# Searching crystals of four elements for one with a wanted maximum zone-centre phonon frequency without LO shift

Finding which of the 9 crystals of four elements has a maximum zone-centre phonon frequency without LO shift of 647.1 cm⁻¹, within 20.0 cm⁻¹, meant calculating the candidates one after the other, which I did with PET-OMAD-S in UPET.

For every candidate the mean atomic mass was already available, as the table below shows.

| candidate | mean atomic mass (u) |
|---|---|
| TaVWN3 (Amm2) | 76.3 |
| Sc3In2BN6 (P3m1) | 38.3 |
| TaWMoAs3 (P-6m2) | 114.3 |
| MgHg2SeS2 (I-4m2) | 94.8 |
| AlBSbP (R3m) | 47.6 |
| InBAsP (P3m1) | 57.9 |
| HgPbSeS (P3m1) | 129.7 |
| Zn2PbAsP (P4mm) | 88.8 |
| Sc3GaIn4N8 (P3m1) | 48.5 |

Among crystals of four elements, a higher mean atomic mass has mostly gone with a lower maximum zone-centre phonon frequency without LO shift in earlier results, which helped decide which candidate to try.

To begin with I took Sc3In2BN6, which gave 670.5 cm⁻¹. Being too high, the result pointed to a crystal with a higher mean atomic mass. That was AlBSbP, at 47.6 u, with a result of 669.4 cm⁻¹. This was too high, which called for a higher mean atomic mass. I chose Sc3GaIn4N8 at 48.5 u, and the result was 641.8 cm⁻¹. That makes this crystal the one being looked for, and the search stops here.